Tuning the in-plane stress of TaNbW5Mo (R3m) by means of the biaxial strain in the (0001) plane

Target: an in-plane stress of 5.4 GPa for TaNbW5Mo (R3m), within 0.5 GPa. The setting varied is biaxial strain in the (0001) plane, and each run is carried out with SevenNet-l3i5 in SevenNet. Calculations can be carried out only at -1.6, -0.8, +0.8 and +1.6 %, so any answer is restricted to these settings.

The search begins with a run at -0.8 %. The result is -2.8 GPa.

At this point the result is too low. It is known that more stretching needs more tensile stress, so the search moves to +0.8 %, obtaining 2.6 GPa.

Drawing a straight line through the two most recent points suggests about +1.63 %. The closest setting that can be used is +1.6 %, yielding 5.1 GPa.

With this value inside the tolerance, the workflow finishes.